# CdP2 (Pna2_1): setting the change in volume per atom by varying the pressure

For CdP2 (Pna2_1), the pressure is sought at which the change in volume per atom comes to -2.2 % (within 0.3 %). Calculations with MACE-MPA-0 in MACE were used for this. Only a fixed set of settings can be used for the runs, namely 1, 2, 3 and 4 GPa.

A first calculation was made at 2 GPa, giving -3.1 %. The value is below the target. Since a single run does not show which way to go, a second one was made at 3 GPa, giving -4.4 %. A linear estimate from the last two runs puts the target at about 1.3 GPa. The closest setting available, 1 GPa, was used and gives -1.7 %. Neither 1 GPa nor 2 GPa gives a result within tolerance, although the target of -2.2 % lies between them and no setting exists in between. The nearer of the two is 1 GPa, at -1.7 %. Interpolating linearly, the target would be reached at about 1.4 GPa.